Exercise: finding a wanted band gap among crystals that contain molybdenum

We are given 10 crystals that contain molybdenum. We look for one whose band gap equals 0.962 eV to within 0.040 eV. Each candidate is calculated separately with rSCAN in GPAW 26.7.0. The crystal structures were relaxed beforehand with r2SCAN+D3(BJ).

The mean atomic mass of each candidate is already known. It is listed below.

| candidate | structure | mean atomic mass (u) |
|---|---|---|
| MoSeS | Cm | 69.0 |
| NbW2MoSe8 | Pmm2 | 99.0 |
| ReMoSe2S2 | P-6m2 | 84.0 |
| WMoTe2Se2 | P-6m2 | 115.5 |
| NbMo3Se8 | Pmm2 | 84.4 |
| TaMoSeS3 | P3m1 | 75.3 |
| Mo2Se3S | P3m1 | 76.8 |
| MoS2 | R3m | 53.4 |
| MoTeS | R3m | 85.2 |
| NbWMo2Se8 | Pmm2 | 91.7 |

For crystals that contain molybdenum, earlier results link the mean atomic mass to the band gap. A higher mean atomic mass mostly comes with a smaller band gap. The search follows this trend.

1. First we take Mo2Se3S. Its band gap is 0.809 eV.
2. We are below the target. We therefore move to a lower mean atomic mass. The candidate MoSeS has 69.0 u and gives 0.932 eV.

The value matches the target within the tolerance. This crystal is the one sought, found after two runs.